**Search for the biaxial strain in the (001) plane that gives Zn2TeS (P-4m2) a target mean nearest-neighbour distance**

At which biaxial strain in the (001) plane does Zn2TeS (P-4m2) have a mean nearest-neighbour distance of 2.4036 Å? A deviation of up to 0.0010 Å is accepted. The search uses PET-OMAD-S calculations run in UPET 0.3.1. The set of accessible settings is limited to -3, -2, -1 and 0 %.

A first run at 0 % gives 2.4267 Å. The current value is too high. It is known that stretching a crystal usually moves its atoms apart. The next setting is chosen on that basis. The run uses −1 %. It gives 2.4181 Å. By a straight line through the last two points, the target lies near −2.7 %. −3 % is the nearest setting available. It yields 2.4034 Å. The tolerance is met. The search concludes with three runs in total.